A search was undertaken among 10 crystals that contain oxygen for an electronic permittivity of 5.044, within 0.100. Candidates are treated individually, with PBEsol in VASP.

Earlier calculations provide the minimum direct gap for every candidate, as set out in the following table.

```
candidate,structure,minimum direct gap (eV)
LuTaO4,P2/c,4.3
TiSiO4,I-4m2,2.4
KLiTa2O6,C2,4.3
SiO2,Pna2_1,5.7
HfSiO4,P-6m2,4.9
CuCNO,P6_3mc,1.4
YGaO3,R32,3.3
ZnSiO3,R-3,4.1
NaSbO3,Pnma,1.5
TiSiN2O,Cc,2.5
```

Among crystals that contain oxygen, earlier results indicate that a larger minimum direct gap mostly goes with a lower electronic permittivity. The selection of candidates is guided accordingly. The search started from LuTaO4, for which the calculated electronic permittivity is 4.835. The result lies below the target. Accordingly, ZnSiO3 was selected, whose minimum direct gap of 4.1 eV is smaller. Its calculation yielded 3.814. Against expectation, the value for ZnSiO3 lies further from the target, so the minimum direct gap cannot account for everything. The search is continued nonetheless. As the value is too low, the search moved to a smaller minimum direct gap, taking TiSiO4 (2.4 eV). The outcome was 5.022. This crystal meets the requirement, and the search is accordingly closed.